Finding the biaxial strain in the (001) plane at which BiSbTe2S (Pm) reaches a target band gap

The aim of this part is to find the biaxial strain in the (001) plane at which the band gap of BiSbTe2S (Pm) reaches 0.85 eV, to within 0.01 eV, using B3LYP calculations in VASP. Before these calculations, the structures of the crystals had been relaxed with a different method, PBEsol. Only the settings 0, +0.75, +1.5 and +2.25 % were available for the runs.

The first run, at 0 %, gives 1.05 eV.

Run one used an end setting and came out too high. That leaves settings on one side only. Next is +0.75 %, which gives 0.97 eV.

The previous step went the right way without getting far enough, and so the next run at +1.5 %, further on, gives 0.90 eV.

From a linear estimate based on the last two runs, the target should be reached at about +2.04 %. Running at the nearest available setting, +2.25 %, gives 0.85 eV.

This meets the target of 0.85 eV within the tolerance, which brought the search to an end.